Using rev-vdW-DF2 in VASP, candidates from 10 crystals that contain chromium are calculated one after the other until one has a mean nearest-neighbour distance within 0.0200 Å of 2.5551 Å. Known mean atomic mass for all candidates:

| candidate | structure | mean atomic mass (u) |
|---|---|---|
| TiCrCl6 | R3 | 39 |
| CrGaS2Br2 | Pmm2 | 58 |
| CrFeBr6 | R3 | 73 |
| Cr2SeI2O | Pmm2 | 75 |
| CrTe2 | Pa-3 | 102 |
| Cr3WO12 | Pm | 33 |
| Cr2SeBr2O | Pmm2 | 60 |
| CrMoSe4 | P-6m2 | 77 |
| CrSe2 | Pa-3 | 70 |
| MnCrP2S6 | C2 | 36 |

Earlier results for crystals that contain chromium show that those with a higher mean atomic mass mostly have a larger mean nearest-neighbour distance. This guides the choice among the candidates.

For Cr2SeI2O, the first candidate, the calculated mean nearest-neighbour distance is 2.3939 Å. Since this falls short, a candidate with a higher mean atomic mass is chosen: CrMoSe4 (77 u), which returns 2.4848 Å. With the value too low, CrTe2 comes next for its higher mean atomic mass of 102 u, and it gives 2.7108 Å. Search closed without a result. The target was 2.5551 Å, and from the completed runs and the search rule the mean atomic mass needed falls between 77 u and 102 u. For the candidates still untried, every mean atomic mass lies outside that range. CrMoSe4's result of 2.4848 Å came closest.